Goal: a volume per atom of 12.15 Å³ for NaF (rock salt), within 0.01 Å³, by adjusting the strain along [110] under uniaxial stress. All runs use PET-OMat-S+D3(BJ) in UPET 0.3.1. In this workflow I am limited to the settings -3, -2, -1 and 0 %.

At 0 %, the first calculation yields 12.35 Å³.

The value so far is too high. Since stretching a crystal usually gives it more volume, I moved to -2 %, which gave 12.22 Å³.

A straight line through the last two runs reaches the target at about -3.1 %. The nearest available setting is -3 %, which gives 12.15 Å³.

That is within the tolerance, so the search stops here.